The question was at which biaxial strain in the (0001) plane the strain normal to the plane of Ga4C (R-3m) comes to 0.3 %, within 0.1 %. We answered it with r2SCAN calculations in VASP. The calculations are limited to -1, -0.5, +0.5 and +1 %.

We started at +1 % and obtained -0.5 %. So far the result is too low. It is known that a crystal that is stretched in a plane usually gets thinner across it. The search therefore moves to -0.5 %. There the value is 0.2 %. This meets the tolerance. In total, the search required two runs.